### On the strain along [001] under uniaxial stress required for a prescribed maximum zone-centre phonon frequency without LO shift of MgO2 (Pa-3)

For MgO2 (Pa-3), the strain along [001] under uniaxial stress is sought that yields a maximum zone-centre phonon frequency without LO shift of 758 cm⁻¹, with a tolerance of 1 cm⁻¹. Answers are obtained from MACE-MPA-0 calculations carried out with MACE 0.3.16. The available runs are restricted to settings of -3, -1.5, 0, +1.5 and +3 %.

An initial calculation at 0 % yields 764 cm⁻¹. This value is too high, and since a single run does not indicate the direction of change, a second run is made at +3 %. It gives 758 cm⁻¹. With this result inside the tolerance, the search is complete after two runs in total.